Which of 12 crystals that contain palladium has a formation energy of -0.5779 eV/atom, within 0.0300 eV/atom, is determined with MS2 in VASP 6.6.1, the formation energy being calculated for one candidate at a time.

For each candidate, the volume per atom from earlier calculations is shown in the table.

```
candidate           volume per atom (Å³)
Cd3Pd2 (P-3m1)                     19.39
SrGa2Pd2 (I4/mmm)                  19.98
Pd3Sn (Cu3Au type)                 15.66
SrPd2As2 (I4/mmm)                  19.58
FePd (CsCl type)                   13.72
SrPd2Ge2 (I4/mmm)                  19.69
FePd (R-3m)                        13.46
In3Pd2 (P-3m1)                     19.63
ZnPd (P4/mmm)                      13.73
FePd (P4/mmm)                      13.36
Pd2SiGe (P4mm)                     14.65
ThPd2H2 (P6/mmm)                   13.25
```

It is known from earlier results for crystals that contain palladium that the formation energy is mostly lower when the volume per atom is larger. The search is directed accordingly.

The first candidate is Pd2SiGe, for which a formation energy of -0.4394 eV/atom is obtained.

The value lies above the target. The next candidate, Pd3Sn, has a larger volume per atom (15.66 Å³) and yields -0.5887 eV/atom.

This crystal matches the target of -0.5779 eV/atom, and the search is stopped.